# Crystals with the cubic perovskite structure with a prescribed Young's modulus

Search among 11 crystals with the cubic perovskite structure for a Young's modulus of 76 GPa, within 10 GPa. Each candidate is calculated separately with PET-OMat-S, using UPET. Previous calculations provide the mean nearest-neighbour distance of all candidates. They are collected in the following table.

| candidate | mean nearest-neighbour distance (Å) |
|---|---|
| LaAlO3 | 2.063 |
| KTaO3 | 2.180 |
| YTiS3 | 2.529 |
| LiTaO3 | 2.144 |
| RuPbO3 | 2.160 |
| KVH3 | 2.124 |
| YCoO3 | 2.016 |
| NaTaO3 | 2.155 |
| SrAuH3 | 2.147 |
| CsPbBr3 | 3.252 |
| KSnF3 | 2.559 |

Among crystals with the cubic perovskite structure, a larger mean nearest-neighbour distance has mostly gone with a lower Young's modulus in earlier results. The search uses this as a guide. The first candidate is LaAlO3. Its Young's modulus comes out at 311 GPa. The value is above the target. The next candidate, KSnF3, has a larger mean nearest-neighbour distance of 2.559 Å and yields 38 GPa. From the last two results, a straight line places the target near a mean nearest-neighbour distance of 2.490 Å. Nearest among those left: YTiS3 (2.529 Å). Result: 73 GPa. This is the crystal that was looked for. The search took three runs.